# Finding the share of C replaced by N that gives NbC (rock salt) a chosen volume per atom

Aim: find the share of C replaced by N at which NbC (rock salt) has a volume per atom of 10.76 Å³, within 0.03 Å³. Method: PBEsol, run in the unnamed plane-wave code. No setting other than 0, 25, 50, 75 and 100 % can be run.

Starting at 0 %, the value comes out at 11.02 Å³. The first run used the setting at one end of the range, and its value was too high. Only settings on one side remain, so 25 % is next. It gives 10.88 Å³. The last two runs, joined by a straight line, point to about 46 %. The run is made at 50 %, the nearest setting, and gives 10.76 Å³. This is close enough, and the search ends.